We sought the strain along [110] under uniaxial stress at which the volume per atom of TiTaPb2O6 (P4/mmm) reaches 13.146 Å³, within 0.005 Å³, using PBE calculations in VASP 6.6.1. Runs are available at -0.8, 0, +0.8 and +1.6 % and at no other settings.

A calculation at 0 % gives a value of 13.161 Å³.
Because stretching a crystal usually gives it more volume, a result that is too high points towards -0.8 %. The calculation at that setting gives 13.134 Å³.
No available setting meets the tolerance. The target, 13.146 Å³, lies between the results for the neighbouring settings -0.8 % and 0 %, of which -0.8 % comes closer, at 13.134 Å³. Interpolating linearly between them places the target at approximately -0.44 %.